Picking a crystal with a given minimum direct gap from crystals that contain tungsten

Which of these 9 crystals that contain tungsten reaches a minimum direct gap of 1.563 eV (within 0.020 eV)? We check one candidate after another with r2SCAN+D3(BJ) calculations in VASP. Known mean atomic mass of the candidates:

| candidate | structure | mean atomic mass (u) |
|---|---|---|
| W3MoTe4S4 | P3m1 | 107 |
| W3TeSe2S3 | Cm | 104 |
| W2Mo2TeSe7 | Pm | 103 |
| W2TeSe2S | Cm | 114 |
| W2Mo2Se3S5 | Cm | 80 |
| W2Se3S | Pmc2_1 | 106 |
| WMo2Se6 | Cm | 94 |
| W4SeS7 | Cm | 87 |
| W3MoS8 | Imm2 | 75 |

Among crystals that contain tungsten, a higher mean atomic mass has mostly gone together with a smaller minimum direct gap in earlier results, which helps guide the choice here. The first candidate, W3MoTe4S4, gives 1.306 eV. To bring the value up, we choose a crystal with a lower mean atomic mass, namely W4SeS7 (87 u). The result is 1.681 eV. A straight line through the last two results puts the target at a mean atomic mass of about 93 u. Of the candidates left, WMo2Se6 comes nearest (94 u), and it gives 1.568 eV. So this crystal matches within the tolerance, and the search stops here.